We sought the crystal among 11 crystals of space group I-42m that contain oxygen whose maximum zone-centre phonon frequency without LO shift is 793.3 cm⁻¹, within 8.0 cm⁻¹. The maximum zone-centre phonon frequency without LO shift was calculated for one candidate at a time with PBEsol in VASP.

The table below lists the mean nearest-neighbour distance of each candidate, taken from earlier calculations.

```
candidate,mean nearest-neighbour distance (Å)
ZrHf2SnO8,2.03
Na3VO4,1.94
Li3NbO8,1.67
KScTi2O6,2.04
Na3NbO8,1.75
Rb3NbO8,1.86
Zn2AgBO4,1.72
SrMgTi2O6,2.03
K3NbO8,1.83
CaAg2GeO4,1.96
Cs3NbO8,1.89
```

The search is guided by a trend seen in earlier results for crystals of space group I-42m that contain oxygen. In these, a larger mean nearest-neighbour distance is mostly accompanied by a lower maximum zone-centre phonon frequency without LO shift.

We started with Li3NbO8, which gave 912.8 cm⁻¹.

The last result exceeded the target. We therefore moved to a larger mean nearest-neighbour distance and calculated Rb3NbO8 (1.86 Å), obtaining 913.3 cm⁻¹.

For Rb3NbO8, the result went in the wrong direction. The mean nearest-neighbour distance alone therefore does not settle the outcome. To lower the result, the next candidate needed a larger mean nearest-neighbour distance. KScTi2O6, with 2.04 Å, gave 791.5 cm⁻¹.

It is therefore the crystal that was looked for. The search required three runs.